# Density of Li2AuSn (F-43m) as a function of pressure

Aim: to find the pressure at which the density of Li2AuSn (F-43m) reaches 8.892 g/cm³, within 0.070 g/cm³. Method: LDA calculations in GPAW. No setting other than 0, 4, 8 and 16 GPa can be used in the runs.

At 0 GPa the first result is 8.471 g/cm³. The current result is too low. It is known that pressure raises the density, so the search moves to 8 GPa, where the value is 9.248 g/cm³. On a linear estimate the target lies at about 4.3 GPa. Of the settings available, 4 GPa is nearest. It gives 8.891 g/cm³. The result agrees with the target of 8.892 g/cm³ to within the tolerance, so the search is complete after three runs.